## Screening of crystals of space group I4/mmm that contain oxygen for a target volume per atom

It is to be found which of 13 crystals of space group I4/mmm that contain oxygen reaches a volume per atom of 19.59 Å³ to within 0.20 Å³. For this, LAK calculations in VASP 6.6.1 are run on one candidate at a time. The table below lists the known mean atomic mass of each candidate.

\begin{tabular}{lr}
\hline
candidate & mean atomic mass (u) \\
\hline
NaAgO & 49 \\
Bi2SeO2 & 106 \\
Bi2TeO2 & 116 \\
Ba2ZrO4 & 61 \\
Sc2TeO2 & 50 \\
BaO2 & 56 \\
Bi2SO2 & 96 \\
Sr2HfO4 & 60 \\
Ba2NbO4 & 62 \\
La2MgO4 & 52 \\
KO2 & 24 \\
ZrPb2O4 & 81 \\
Ba3Y2O5F2 & 59 \\
\hline
\end{tabular}

Among crystals of space group I4/mmm that contain oxygen, a higher mean atomic mass has mostly been found together with a larger volume per atom in earlier results. The choice of the next candidate is guided by this. A first calculation was made for ZrPb2O4, giving 16.28 Å³. Since the result was too low, Bi2TeO2 was chosen next for its higher mean atomic mass of 116 u. A value of 21.47 Å³ was obtained. A straight line through the last two results puts the target at a mean atomic mass of about 103 u. Of the remaining candidates, Bi2SeO2 comes nearest (106 u), and it gave 19.55 Å³. This crystal is therefore taken to be the one sought, and the search is concluded after three runs.